**Target mean nearest-neighbour distance for Ca4Cu2PbBi (R-3m): scan of biaxial strain in the (0001) plane**

Sought: the biaxial strain in the (0001) plane at which Ca4Cu2PbBi (R-3m) has a mean nearest-neighbour distance of 3.1423 Å, within 0.0010 Å. Calculations with PBE in VASP 6.6.1. The available settings are limited to -2.25, -1.5, -0.75 and 0 %.

Run 1 at 0 %: 3.1595 Å.

As stretching a crystal usually moves its atoms apart, a value that is too high points to -0.75 %. That run gives 3.1523 Å.

By a straight line through the last two runs, the target lies at about -1.79 %. Run at -1.5 %, the nearest available: 3.1424 Å.

The search is complete after three runs, as this result lies within tolerance.